Cu2SeS (P3m1): finding the biaxial strain in the (100) plane that gives the wanted volume per atom

We want the volume per atom of Cu2SeS (P3m1) to be 18.04 Å³, give or take 0.02 Å³. The setting we change is the biaxial strain in the (100) plane. Each run is a SevenNet-l3i5 calculation in SevenNet 0.13.0. The calculations can be done at -3, -2, -1 and 0 %. No other settings are available.

The first try is at 0 %, and it gives 18.27 Å³.

With the value too high, we look to what we know: stretching a crystal usually gives it more volume. This points to −2 %, which gives 18.05 Å³.

This is close enough to the target of 18.04 Å³, and we stop after two runs.